For Si3SnC4 (Amm2), the strain along [001] under uniaxial stress giving a minimum direct gap of 1.455 eV within 0.006 eV is located by calculations with PBE in ABINIT. Calculations are available only at the following settings: 0, +1.5, +3 and +4.5 %.

At 0 %, the first run yields 1.340 eV. The first run used the extreme setting at one end of the available range, and its value was already too low. Only settings on one side of it could therefore raise the value, and the next run used +1.5 %, which gave 1.376 eV.

The linear estimate from the last two runs is about +4.8 %. The run is made at +4.5 %, the nearest available setting, and gives 1.451 eV. This is within the tolerance, and the search was stopped after three runs.